## Band gap of GaAlN2 (Pmn2_1) as a function of biaxial strain in the (001) plane

We determine, with LDA calculations in GPAW 26.7.0, the biaxial strain in the (001) plane that brings the band gap of GaAlN2 (Pmn2_1) to 2.803 eV within 0.010 eV. Before these calculations, all structures had been relaxed with PBE. Calculations are available only at -0.8, 0, +0.8 and +1.6 %.

We start at +1.6 %, which gives 2.670 eV.

The value from the first run, at the end of the range, is too low. The search therefore continues on the one remaining side with +0.8 %, which yields 2.807 eV.

This meets the target of 2.803 eV within the tolerance, and no further runs are needed.

By interpolation, the setting for exactly 2.803 eV is about +0.823 %.